Target lattice parameter a of MgZn3O4 (Cm): scan over pressure

The task was to find the pressure at which the lattice parameter a of MgZn3O4 (Cm) reached 11.695 Å, within 0.010 Å. This was answered with calculations using CHGNet 0.3.0 in the chgnet package. Calculations were possible only at 0, 2.5, 5 and 7.5 GPa, so the search was restricted to these settings.

At 0 GPa, the first calculation gave 11.958 Å. The result was too high, and it is known that pressure usually shortens the lattice parameters. The search therefore moved to 2.5 GPa, which gave 11.863 Å. A straight line through the last two runs reached the target at about 6.9 GPa. The nearest available setting was 7.5 GPa, which gave 11.697 Å. This was within the tolerance, and the search ended there.

The following table records every run, in the sequence in which it was done.

```
pressure (GPa)   a (Å)
0               11.958
2.5             11.863
7.5             11.697
```